It is to be found which of 11 crystals of space group Pm that contain nitrogen reaches a minimum direct gap of 3.9 eV to within 0.1 eV. For this, HSE06@PBE calculations in GPAW are run on one candidate at a time. All calculations were performed on structures previously relaxed with LDA. Each candidate is listed below with its mean atomic mass, which was known beforehand.

<table>
<tr><th>candidate</th><th>mean atomic mass (u)</th></tr>
<tr><td>YAlGa2N4</td><td>39</td></tr>
<tr><td>Si2GeN4</td><td>26</td></tr>
<tr><td>ZrSi5N8</td><td>25</td></tr>
<tr><td>Si2Ge3SnN8</td><td>36</td></tr>
<tr><td>SiGe5N8</td><td>36</td></tr>
<tr><td>HfSi5N8</td><td>31</td></tr>
<tr><td>HfSi2GeSn2N8</td><td>47</td></tr>
<tr><td>Si5PbN8</td><td>33</td></tr>
<tr><td>Ge2SiN4</td><td>33</td></tr>
<tr><td>HfSi2N4</td><td>42</td></tr>
<tr><td>Si5GeN8</td><td>23</td></tr>
</table>

Earlier results for crystals of space group Pm that contain nitrogen show that those with a higher mean atomic mass mostly have a smaller minimum direct gap. This trend is used to guide the choice of candidates.

A first calculation was made for Si2GeN4, giving 5.5 eV. The last result lies above the target, which points to a crystal with a higher mean atomic mass. YAlGa2N4, at 39 u, produces 3.4 eV. Since the result was too low, Si2Ge3SnN8 was chosen next for its lower mean atomic mass of 36 u. A value of 3.9 eV was obtained. Since this crystal meets the target, it is taken as the result of the search, which required three runs.